For Ag5Sn (R32), the biaxial strain in the (10-10) plane that gives a mean nearest-neighbour distance of 2.881 Å, within 0.005 Å, is sought with r2SCAN calculations in the unnamed code. The search is limited to runs at 0, +1.2, +2.4 and +3.6 %.

The search starts at 0 % and gets 2.942 Å. The first run used the extreme setting and gave a value that is too high, so only settings on one side remain. The next is +2.4 %, which gives 2.880 Å. That is close enough to 2.881 Å, within tolerance, so no further run is made.